Using Quantum ESPRESSO 7.5 with PBE, we calculate the effective electron mass of one candidate at a time until one of the 10 crystals of space group Cm comes within 0.050 mₑ of 1.287 mₑ. Before starting, it helps to look at what is already known. The minimum direct gap of each candidate has been calculated before and is given below.

```
candidate    minimum direct gap (eV)
ZrTi5N4O6                      1.724
Sc3AlB2N6                      1.651
LaLuY2O6                       3.765
Rb6AlTlO6                      1.374
Ga7InAs3P5                     0.763
Al8Sb3As5                      0.657
Sc3Zn2InO8                     2.261
Lu3GaO6                        3.022
ZnCd3Te2Se2                    0.400
ZrHfGe2O8                      3.138
```

Earlier results for crystals of space group Cm show that those with a larger minimum direct gap mostly have a larger effective electron mass. We use this to guide the choice.

Our first calculation is for ZrHfGe2O8, with a result of 0.564 mₑ. To bring the result up, we pick a crystal with a larger minimum direct gap, namely LaLuY2O6 at 3.765 eV. The calculation gives 1.264 mₑ. This crystal meets the target of 1.287 mₑ within the tolerance, so it is the one we were looking for. The search took two runs.